### Locating a crystal of specified transverse speed of sound among crystals that contain yttrium

This entry seeks a crystal with a transverse speed of sound of 2.126 km/s, within 0.070 km/s, among 10 crystals that contain yttrium. Each candidate is calculated in turn with MACE-MPA-0, using MACE.

The candidates and their known mean atomic masses are listed here.

```
candidate,structure,mean atomic mass (u)
CeYO3,P3m1,55.4
LaYAl2O6,P4/mmm,37.8
Rb2Y2S3O,Pm,57.6
Y2Al5In,I4/mmm,53.4
YRh,CsCl type,95.9
Y2Se2S,P-6m2,73.6
La5YO9,P3m1,61.8
YAlIn2N4,I4/mmm,50.2
YAl2GaN4,Pm,33.6
Y2ZrSiO7,Cm,37.2
```

For crystals that contain yttrium, earlier calculations indicate that the transverse speed of sound is mostly lower where the mean atomic mass is higher. The selection of candidates follows this trend. Starting with YAl2GaN4, one obtains 3.560 km/s. The result exceeds the target. The next candidate is therefore La5YO9, whose mean atomic mass is higher at 61.8 u, and it yields 2.095 km/s. That result is within the tolerance, and this crystal is therefore the one sought.